Which of 10 crystals that contain tantalum has a formation energy of -1.075 eV/atom, within 0.100 eV/atom? We calculate the formation energy for one candidate at a time, using WC in SIESTA 5.4.2. We start from what is known. The following table lists the mean atomic mass of each candidate.

| candidate | structure | mean atomic mass (u) |
|---|---|---|
| TiTaSiGe | Pmmm | 82.38 |
| TaNb3Ge4Sb2As2 | I4mm | 95.30 |
| ZrHf2TaN4 | I-4m2 | 85.65 |
| Ta3VO10 | Amm2 | 53.84 |
| TaNbC2 | P4/mmm | 74.47 |
| TaNbP2 | Cm | 83.95 |
| TaAl | CsCl type | 103.97 |
| TaNbSb2 | Cm | 129.34 |
| Na2TaNbO6 | R-3 | 41.58 |
| Hf3Ta5Si8 | Pm | 104.06 |

We can make use of earlier results for crystals that contain tantalum. In those, the mean atomic mass and the formation energy mostly rise together, so a higher mean atomic mass points to a higher formation energy.

The search opens with TaNbSb2, whose formation energy turns out to be -0.027 eV/atom. That is too high, so next we pick a crystal with a lower mean atomic mass: Hf3Ta5Si8, at 104.06 u. It gives -0.613 eV/atom. A straight line through the last two results puts the target at a mean atomic mass of about 84.13 u. Of the crystals left, TaNbP2 comes nearest, with 83.95 u. It gives -1.057 eV/atom. TaNbP2 gives -1.057 eV/atom, and the target is met. In all, three runs were needed.